Which of 10 films with (010) faces has an ionisation energy of 4.60 eV, within 0.08 eV? The ionisation energy is calculated with PBEsol in the unnamed code, one candidate at a time.

From earlier calculations, each candidate has a known band gap:

| candidate | crystal structure | film | band gap (eV) |
|---|---|---|---|
| Sc3AlN4(010) | C2/m | 7.7 Å | 0.6 |
| MgZnO2(010) | C2/m | 6.0 Å | 1.0 |
| MgVO3(010) | Cmcm | 15.2 Å | 0.7 |
| AlAsN2O(010) | Cc | 5.8 Å | 1.8 |
| SnPb4Se5(010) | R-3m | 8.6 Å | 0.8 |
| NbAlO4(010) | Pbcn | 16.9 Å | 2.7 |
| SrSnS3(010) | Pnma | 7.7 Å | 1.1 |
| Na2Ag3Cl5(010) | C2/m | 7.9 Å | 1.9 |
| Na2HfZnO4(010) | C2/m | 7.8 Å | 1.6 |
| Ga2In2BiP3(010) | Cm | 10.2 Å | 0.6 |

The choice is guided by earlier results for films with (010) faces: where the band gap is larger, the ionisation energy is mostly higher too.

The first candidate is MgVO3(010), and its ionisation energy comes out as 4.45 eV. Since the result falls short of the target, SnPb4Se5(010) follows, with a larger band gap of 0.8 eV, and yields 4.54 eV. This is the crystal that was looked for. It meets 4.60 eV, and the search needed two runs.